### Pressure as a means to set the volume per atom of Co5Ir (Amm2)

At which pressure does the volume per atom of Co5Ir (Amm2) come to 11.171 Å³, within 0.030 Å³? This is answered with SevenNet-0 in SevenNet. The available runs are limited to 0, 1.5, 3 and 6 GPa.

A first run is made at 1.5 GPa. The result is 11.348 Å³. The result so far is too high. Since pressure lowers the volume per atom, the next setting is 3 GPa. It gives 11.258 Å³.

The value moved toward the target but did not reach it. So the next run is at 6 GPa, further along. It gives 11.092 Å³. The best available setting is 6 GPa, with 11.092 Å³. It is not within the tolerance of the target, 11.171 Å³. The target falls between the results of the neighbouring settings 3 GPa and 6 GPa. Interpolating linearly between them gives about 4.6 GPa.